This workflow searches for the biaxial strain in the (0001) plane that brings the minimum direct gap of GeBi2Sb2Te7 (P3m1) to 0.37 eV (tolerance 0.01 eV). Each run is a rev-vdW-DF2 calculation in CP2K 2026.2. The workflow supports runs at the following settings only: -3, -1.5, 0, +1.5 and +3 %.

A first calculation at 0 % returns 0.30 eV. Since the value is too low and one run gives no sense of direction, +3 % is tried next. The result is 0.18 eV.

Drawing a straight line through the two most recent points suggests about -1.8 %. The closest setting that can be used is -1.5 %, yielding 0.38 eV. The result is close enough to 0.37 eV, and the search stops here after three runs.